Exercise: which of 13 crystals that contain aluminium has a bulk modulus of 207.95 GPa, within 5.00 GPa? The bulk modulus is calculated with PET-OMAD-S in UPET, one candidate at a time.

Each candidate's formation energy is known from earlier calculations and is shown in the table.

```
candidate              formation energy (eV/atom)
ScTaAl2As2 (F222)                          −0.461
AlRu (CsCl type)                           −0.629
Al3Ir (Cu3Au type)                         −0.457
Sc4AlGaN6 (C2)                             −1.594
YAl2Ga3N6 (Cm)                             −0.982
Ti2AlB6 (R-3m)                             −0.754
ZrHf2AlN (Cmc2_1)                          −1.056
Y2Sc4AlGaN8 (Cmmm)                         −1.572
Y3Mg2Al (P-3m1)                            −0.221
TiAlAu (half-Heusler)                      −0.454
Ta2AlGe (Immm)                             −0.155
Al2AsP (F-43m)                             −0.493
Al4SiC2 (R-3m)                              0.024
```

Earlier results for crystals that contain aluminium show that those with a higher formation energy mostly have a lower bulk modulus. We use this to choose the next candidate. The search begins with YAl2Ga3N6, which gives 166.95 GPa. This is too low. So we pick a crystal with a lower formation energy: Y2Sc4AlGaN8, with −1.572 eV/atom. It gives 189.53 GPa. The value falls short of the target. Next is Sc4AlGaN6, with a lower formation energy, namely −1.594 eV/atom. The calculation gives 212.93 GPa. So this is the crystal we wanted. The search took three runs.